Calculations with CHGNet 0.3.0 in the chgnet package were used to establish at which pressure the mean nearest-neighbour distance of CdHgTeS (R3m) comes to 2.631 Å, with a tolerance of 0.003 Å. Only the settings 0, 0.5, 1 and 2 GPa can be used for the runs.

The first setting tested was 0 GPa, giving 2.681 Å. It is known that pressure usually brings the atoms closer together. Because the current value is too high, 0.5 GPa was chosen next, and it yielded 2.666 Å. A linear estimate from the last two results places the target near 1.67 GPa. The closest available setting is 2 GPa, which gave 2.631 Å. The required value of 2.631 Å is reproduced within the tolerance. No further settings were tried.

The runs are summarised below in chronological order.

<table>
<tr><th>pressure (GPa)</th><th>mean nearest-neighbour distance (Å)</th></tr>
<tr><td>0</td><td>2.681</td></tr>
<tr><td>0.5</td><td>2.666</td></tr>
<tr><td>2</td><td>2.631</td></tr>
</table>